Here we go through 17 crystals that contain lutetium, calculating the elastic constant C33 of one at a time with PET-OMat-S in UPET 0.3.1, until one reaches 52.6 GPa within 10.0 GPa.

Earlier calculations give the volume per atom for every candidate, as listed here.

| candidate | structure | volume per atom (Å³) |
|---|---|---|
| LuPd2 | I4/mmm | 18.4 |
| Lu2MgC2 | P-3m1 | 15.3 |
| LaLuAl2O6 | P-3m1 | 12.5 |
| SmLuTe2 | R-3m | 29.2 |
| LuMgZn3In3 | P-4m2 | 20.8 |
| LuIn3C3 | P6_3/mmc | 16.3 |
| LuCd2Pt | P4/mmm | 20.9 |
| LuFeNiO4 | R3m | 12.3 |
| Lu2NiSi3 | P-6m2 | 17.5 |
| Lu5Y2GaN8 | P4/mmm | 13.4 |
| LuMgIn3Tl3 | P-4m2 | 26.2 |
| LuFeCoO4 | R3m | 12.4 |
| Lu5Sn3 | P6_3/mcm | 26.5 |
| LuScMn2O6 | P-3m1 | 11.9 |
| Lu2AlAs3 | P-6m2 | 22.2 |
| Lu2GeTe | I-42d | 36.0 |
| LaLuIr6B4 | P6/mmm | 13.7 |

Earlier work on crystals that contain lutetium shows that their elastic constants C33 mostly fall as their volumes per atom grow, so the volume per atom of a candidate is a fair guide to its elastic constant C33. First we calculate LaLuAl2O6 and obtain 259.7 GPa. This is too high, so we go to a crystal with a larger volume per atom: SmLuTe2, whose volume per atom is 29.2 Å³. It gives 74.5 GPa. The result is above the target. Next is Lu2GeTe, with a larger volume per atom of 36.0 Å³, which gives 47.9 GPa. This crystal meets the target of 52.6 GPa, so the search stops after three runs.